For BaCl2 (Pnma), the biaxial strain in the (100) plane is sought at which the minimum direct gap comes to 5.053 eV (within 0.007 eV). Calculations with PBE in GPAW 26.7.0 were used for this. The crystal structures had been relaxed beforehand with PBEsol, a different method from the one used here. Only a fixed set of settings can be used for the runs, namely -0.75, 0, +0.75 and +1.5 %.

The initial run was done at 0 % and yields 5.030 eV. Because the value lies below the target and the direction is unknown after one run, a run at +1.5 % followed. It gives 5.106 eV.

A linear estimate from the last two runs puts the target at about +0.45 %. The closest setting available, +0.75 %, was used and gives 5.067 eV. The search ends without a match. The settings 0 % and +0.75 % are neighbours and bracket the target of 5.053 eV, yet both results lie outside the tolerance. +0.75 % comes closest, giving 5.067 eV, and linear interpolation places the target at about +0.47 %.

For reference, the complete set of runs is given below, in the order in which they were performed.

```
strain (%)  minimum direct gap (eV)
0                             5.030
1.5                           5.106
0.75                          5.067
```